Target: a mean nearest-neighbour distance of 2.312 Å for Ni3IrSi3Ge (Pm), within 0.001 Å. I vary the biaxial strain in the (001) plane and calculate with PET-MAD-S 1.6, using UPET. The available settings are -1.5, -0.75, 0, +0.75 and +1.5 %, and nothing in between.

The first run, at 0 %, gives 2.315 Å.

So far the result is too high. I know that stretching a crystal usually moves its atoms apart. That points to -0.75 %, and there I got 2.312 Å. This result is within the tolerance, so no further runs are needed.